Finding the biaxial strain in the (001) plane that gives Hf3Ti3N4O6 (Cm) a chosen density

We want to know at which biaxial strain in the (001) plane the density of Hf3Ti3N4O6 (Cm) reaches 6.807 g/cm³, within 0.020 g/cm³. We answer this with r2SCAN calculations in VASP. Runs are available at -1.2, 0, +1.2 and +2.4 % and at no other settings.

The search opens with a run at −1.2 %, which gives 6.926 g/cm³. The value obtained so far is too high. Since stretching a crystal usually lowers its density, the next run uses +1.2 %, which gives 6.710 g/cm³. A straight line through the last two runs reaches the target at about +0.1 %. The nearest available setting is 0 %, which gives 6.820 g/cm³. With this result inside the tolerance, we stop after three runs.